Search among 8 sheets that contain sulfur for an interlayer binding energy of 0.34 J/m², within 0.01 J/m². Each interlayer binding energy is calculated separately, with rev-vdW-DF2 in Quantum ESPRESSO 7.5. Earlier calculations give the layer spacing of each candidate:

```
candidate,form,layer spacing (Å)
HfSeS,"parallel, Se over Hf",6.1913
TaS2,"turned 180°, S over Ta",6.1439
SnSeS,"turned 180°, Se over Se",6.0003
MoSeS,"turned 180°, S over Se",6.9195
NiSO,"turned 180°, O over O",4.5018
In2SeS,"parallel, S over In",8.2734
WS2,"parallel, S over W",6.2195
SnTeS,"parallel, Te over S",7.0794
```

Earlier results for sheets that contain sulfur show a trend. Those with a larger layer spacing mostly have a lower interlayer binding energy. This guides the choice.

1. The first candidate is NiSO. Its interlayer binding energy comes out at 0.60 J/m².
2. The last result is too high. So a crystal with a larger layer spacing is next: MoSeS, with 6.9195 Å. It gives 0.24 J/m².
3. By a linear estimate the target lies at a layer spacing near 6.2479 Å. Among those left, WS2 is closest (6.2195 Å). Its result: 0.35 J/m².

This crystal matches the target 0.34 J/m². The search stops after three runs.